## Matching a wanted ionisation energy within films with (11-20) faces

Among 14 films with (11-20) faces, I looked for one with an ionisation energy of 5.96 eV, within 0.09 eV. I calculated the ionisation energy with r2SCAN in the unnamed code, one candidate at a time. For reference, this table shows the band gap of each candidate from earlier calculations.

```
candidate          crystal structure                     film  band gap (eV)
KBrO3(11-20)                     R3m                   17.8 Å            4.4
InP(11-20)                  wurtzite                   10.4 Å            1.7
Ga2In3As5(11-20)                 R3m                    6.3 Å            0.7
Zn2SeS(11-20)                   P3m1                    9.7 Å            2.7
AlInP2(11-20)                   P3m1                   14.0 Å            1.6
SrBi2O6(11-20)                 P-31m                    5.6 Å            1.4
GaInSbAs(11-20)                  R3m                    8.8 Å            1.1
ScInO3(11-20)                    R3c                    5.4 Å            2.5
ScAl6In2N9(11-20)                  –  10 Å, Sc at the surface            1.9
GaAlN2(11-20)                   P3m1                    9.5 Å            2.8
Al2CS(11-20)                     R3m                   13.8 Å            1.2
K2ZnCdBi2(11-20)               P-6m2                    7.2 Å            0.5
MgTe(11-20)                NiAs type                    8.4 Å            2.3
ScInN2(11-20)                   P3m1                    3.6 Å            1.8
```

In my earlier results for films with (11-20) faces, those with a larger band gap mostly also have a higher ionisation energy. I used this to guide the choice, but only within films with (11-20) faces.

First I calculated ScInO3(11-20) and got 6.73 eV.

That is too high, so I moved to a crystal with a smaller band gap: InP(11-20), at 1.7 eV. It gave 5.53 eV.

From a linear estimate through the last two results, the target lies near a band gap of 2.0 eV. The closest remaining candidate is ScAl6In2N9(11-20), at 1.9 eV. It gave 4.60 eV.

The result for ScAl6In2N9(11-20) moved away from the target, against the rule of thumb, so the band gap is not all that counts here. I carried on with the search regardless. To bring the value up, I turned to a crystal with a larger band gap. That was MgTe(11-20), at 2.3 eV, which gave 6.05 eV.

MgTe(11-20) gives 6.05 eV, close enough to 5.96 eV. In total I needed four runs.